**Locating the share of S replaced by Te that yields a desired volume per atom for ZnS (zinc blende)**

The aim is a volume per atom of 23.013 Å³ (tolerance 0.400 Å³) for ZnS (zinc blende), to be reached by varying the share of S replaced by Te. Calculations use Stillinger-Weber in LAMMPS 22 Jul 2025. No setting other than 0, 25, 50, 75 and 100 % can be sampled.

A first calculation at 25 % returns 22.131 Å³. Too low, but a single point leaves the direction open, so a second run follows at 0 %. It yields 19.748 Å³.

The wrong direction was taken, so the next run lies on the other side, at 75 %. It gives 26.085 Å³. A straight line through the last two runs reaches the target at about 39 %. The nearest available setting, 50 %, gives 24.230 Å³. Neither 25 % nor 50 %, which are neighbours in the set of available settings, reaches the target of 23.013 Å³ within the tolerance, although their results lie on opposite sides of it. 25 % gives the closest value, 22.131 Å³. A linear estimate places the target at roughly 36 %.